**Screening crystals of space group I-4m2 that contain phosphorus by transverse speed of sound**

The aim is to find, among 8 crystals of space group I-4m2 that contain phosphorus, one with a transverse speed of sound of 2.33 km/s to within 0.06 km/s. Each candidate was calculated in turn with PBE in Quantum ESPRESSO. Earlier calculations give the volume per atom of each candidate:

| candidate | volume per atom (Å³) |
|---|---|
| AlIn2As2P | 26.360 |
| In3As2P | 28.514 |
| AlGa2As2P | 22.677 |
| Al3As2P | 22.618 |
| AlGa2P3 | 20.851 |
| Al2GaAs2P | 22.647 |
| In3SbP2 | 29.494 |
| B3PN2 | 7.726 |

Going by earlier results for crystals of space group I-4m2 that contain phosphorus, candidates with a larger volume per atom should mostly have a lower transverse speed of sound, so the choice is made on that basis. The first candidate is In3SbP2, with a transverse speed of sound of 2.25 km/s. Too low. A smaller volume per atom should help, so In3As2P (28.514 Å³) comes next, giving 2.29 km/s. This meets the target of 2.33 km/s, so it is the crystal in question.